We look among 14 crystals that contain hafnium for one whose band gap is 1.50 eV, to within 0.20 eV. Each candidate is calculated separately with HSE06 in VASP. Structure relaxation was done separately, with r2SCAN. For each candidate we already have the mean atomic mass:

```
candidate,structure,mean atomic mass (u)
Hf3GeO8,Cmmm,61
Zr3HfO8,R-3m,48
Hf3Si3N8,P-6,52
Zr2HfTiO8,Cmm2,45
BaHfN2O8,P-3m1,39
HfTiPb2O6,P4mm,74
Hf3SiO8,Cmmm,58
HfB2,P6/mmm,67
ZrHf3Si3Ge,Pm,98
HfZnO3,R-3,58
HfCuAgHgS4,I-4,85
Hf3SnO8,Amm2,65
HfSiO4,P-42_1m,45
ZrHf2TiO8,Immm,52
```

Earlier results for crystals that contain hafnium show that those with a higher mean atomic mass mostly have a smaller band gap. That guides the choice here.

1. We start with HfSiO4, which gives 4.87 eV.
2. Above target. Next is HfTiPb2O6, with a higher mean atomic mass of 74 u. Result: 3.55 eV.
3. Too high, so we go to a higher mean atomic mass: ZrHf3Si3Ge (98 u), which gives 0.00 eV.
4. On a straight line through the last two points, the target needs a mean atomic mass of roughly 88 u. Nearest among those left: HfCuAgHgS4, at 85 u. It gives 1.62 eV.

That matches the target of 1.50 eV, so this crystal is the one, found after four runs.